The question is at which strain along a shortest lattice vector under uniaxial stress the minimum direct gap of HfSeS (single layer) reaches 0.911 eV, within 0.020 eV. Calculations with PBE in CP2K answer it. Values can be obtained at -1.6, -0.8, 0, +0.8 and +1.6 %, but not in between.

The first run, at 0 %, gives 0.993 eV.
This is too high. One run does not show which way to go. So a second run is made at −0.8 %. It gives 0.915 eV.
That is within the tolerance, so no further run is needed.